The question is at what pressure the lattice parameter c of Be (hcp) equals 3.45 Å, give or take 0.01 Å. Each run is a PBEsol calculation in VASP. Calculations can be done at 0, 4, 8, 12 and 16 GPa and at no other setting.

At 0 GPa, the result is 3.56 Å. The value so far is too high. Since pressure usually shortens the lattice parameters, the next setting to try is 8 GPa. It gives 3.50 Å. Going by a straight line through the last two results, the target should be near 14.7 GPa. At 16 GPa, the nearest setting, we get 3.45 Å. That is within the tolerance, so the search stops here.

Here are the runs from this text, listed in order.

\begin{tabular}{lr}
\hline
pressure (GPa) & c (Å) \\
\hline
0 & 3.56 \\
8 & 3.50 \\
16 & 3.45 \\
\hline
\end{tabular}